### Search for the strain along [1-100] under uniaxial stress that gives GaN (wurtzite) the wanted density

Using UPET with PET-OMAD-S, a series of runs for GaN (wurtzite) was made to locate the strain along [1-100] under uniaxial stress that gives a density of 6.19 g/cm³ to within 0.01 g/cm³. Runs are restricted to -2.4, -1.2, 0, +1.2 and +2.4 %.

The search begins at 0 %, where the result is 6.11 g/cm³. It is known that stretching a crystal usually lowers its density. With the current value too low, -2.4 % is chosen next and yields 6.18 g/cm³. The result meets the target of 6.19 g/cm³ within the tolerance, which ends the search.